### Which of the crystals of space group R-3c has the minimum direct gap I want?

Which of 9 crystals of space group R-3c has a minimum direct gap of 7.478 eV, within 0.200 eV? I calculated the minimum direct gap with LDA in FLEUR, one candidate at a time. Before these calculations, I had relaxed the crystal structures with PBEsol.

Each candidate's mean atomic mass was available before the search:

| candidate | mean atomic mass (u) |
|---|---|
| GaF3 | 31.7 |
| CdGeO3 | 46.6 |
| LaGaO3 | 51.3 |
| Ga2O3 | 37.5 |
| Ga2S3 | 47.1 |
| In2O3 | 55.5 |
| LiNbO3 | 29.6 |
| AlF3 | 21.0 |
| Sc2O3 | 27.6 |

Among crystals of space group R-3c, earlier results suggest that a higher mean atomic mass mostly goes with a smaller minimum direct gap. That gave me a way to choose.

I began with LaGaO3 and got 3.769 eV. The value is too low, so the next candidate has a lower mean atomic mass: LiNbO3, at 29.6 u, giving 2.635 eV. That step with LiNbO3 took me further from the target, which shows that the mean atomic mass is not everything. The search goes on. Since the value is too low, I chose AlF3, with a mean atomic mass of 21.0 u, which is lower. The result is 7.612 eV. With this, the search is over: this crystal is the one I was after.